**In4SeSO4 (P-6m2): biaxial strain in the (0001) plane required for a target volume per atom**

Runs with SevenNet-0 in SevenNet are used to locate the biaxial strain in the (0001) plane at which the volume per atom of In4SeSO4 (P-6m2) equals 15.89 Å³, within 0.02 Å³. Available settings for the runs: -1, -0.5, 0, +0.5 and +1 %. No other values can be run.

The first calculation, at +1 %, yields 15.98 Å³.

Current value: too high. Since stretching a crystal usually gives it more volume, the next setting is +0.5 %. Result: 15.90 Å³.

That meets the target 15.89 Å³ within tolerance. Search stopped after two runs.